Finding the biaxial strain in the (100) plane that gives Y2ScInN4 (C2/m) a set band gap

Goal: a band gap of 0.847 eV ± 0.005 eV for Y2ScInN4 (C2/m), by varying the biaxial strain in the (100) plane. Calculations: LDA, Quantum ESPRESSO 7.5. Structures: relaxed with PBE before these calculations. The calculations can be run at -1, 0, +1 and +2 % and at no other setting.

A first run at 0 % yields 0.886 eV.

Too high, and one run shows no direction, so a second run follows at +2 %: 0.809 eV.

The last two runs, joined by a straight line, point to about +1.0 %. At +1 %, the closest available, the result is 0.849 eV.

This lies within the tolerance. Done after three runs.